### Finding the thickness of a film with (010) faces at which VW2CN2 (Amm2) reaches a target density of states near the Fermi level

The aim was to find the thickness of a film with (010) faces that brings the density of states near the Fermi level of VW2CN2 (Amm2) to 0.60 states/eV per atom, within a tolerance of 0.01 states/eV per atom, on the basis of PBEsol calculations carried out in SIESTA 5.4.2. Runs can be carried out only at 4.3, 5.7, 7.1 and 8.5 Å, with no intermediate settings.

At 8.5 Å, the initial run returns 0.45 states/eV per atom. With the first run placed at one end of the range of settings and its result too low, all remaining candidates lie on a single side. Among them, 5.7 Å comes next, and it gives 0.60 states/eV per atom. With this result inside the tolerance, the search stops, having taken two runs in total.